At what strain along [001] under uniaxial stress does the density of BaS (rock salt) come to 4.45 g/cm³ (within 0.01 g/cm³)? To find out, we ran PBEsol calculations in Quantum ESPRESSO. Only a fixed set of settings is available for runs, namely -2, -1, 0, +1 and +2 %.

At -2 %, the first calculation gives 4.47 g/cm³. We know that stretching a crystal usually lowers its density. With the current value too high, that points toward -1 %, which comes out at 4.44 g/cm³. That lands within the tolerance, so we are done after two runs. Interpolating between the runs, we would expect exactly 4.45 g/cm³ at about -1.33 %.